### Volume per atom across crystals of space group P6_3/mmc

I used PBE in VASP 6.6.1 to find which of 11 crystals of space group P6_3/mmc reaches a volume per atom of 116.6 Å³. The tolerance was 0.9 Å³, and each run covered one candidate.

The mean atomic mass is already known for each candidate. Here it is:

| candidate | mean atomic mass (u) |
|---|---|
| Y | 88.9 |
| O | 16.0 |
| Sc2F3 | 29.4 |
| Cs | 132.9 |
| Zr2AlN3 | 41.9 |
| AlNi4 | 52.4 |
| Be2Se3 | 51.0 |
| LiPS3 | 26.8 |
| Ti2SeS | 51.7 |
| Sc3AuB | 68.5 |
| Li2O | 10.0 |

Earlier results for crystals of space group P6_3/mmc show that those with a higher mean atomic mass mostly have a larger volume per atom. I used that to choose among the candidates.

Sc2F3 came first. Its volume per atom is 14.4 Å³.

The result is below the target. I moved to a crystal with a higher mean atomic mass, Cs with 132.9 u. It comes out at 117.0 Å³.

That matches the target of 116.6 Å³. The search ends with this crystal, after two runs.